The task was to determine at which biaxial strain in the (110) plane ZrHfSi2O8 (I-4m2) has a density of 5.885 g/cm³ to within 0.010 g/cm³. I answered it with PET-OMat-S runs in UPET 0.3.1. Only the settings -4.5, -3, -1.5 and 0 % are open to me for calculations.

Starting point: -1.5 %, result 5.738 g/cm³. So far the result is too low. It is known that stretching a crystal usually lowers its density. On that basis I continued with -4.5 %, which gave 5.892 g/cm³. The result lies within the tolerance of the target, so no further runs are needed. Interpolating between the runs, exactly 5.885 g/cm³ would be reached at about -4.36 %.